**Share of Ti replaced by Zr required for a given volume per atom of HfTi3NbN5 (Imm2)**

At which share of Ti replaced by Zr does the volume per atom of HfTi3NbN5 (Imm2) come to 11.488 Å³, within 0.070 Å³? Calculations with PBEsol, performed in SIESTA, are used to answer this. Only the following settings can be evaluated: 0, 33.3, 66.7 and 100 %.

An initial run is made at 0 % and gives 10.099 Å³.

The first run, at the extreme setting, fell short of the target. The search is thus confined to one side, and the next run, at 33.3 %, gives 10.599 Å³.

A straight line through the last two runs reaches the target at about 93 %. The nearest available setting is 100 %, which gives 11.515 Å³.

This satisfies the tolerance, and the search is concluded.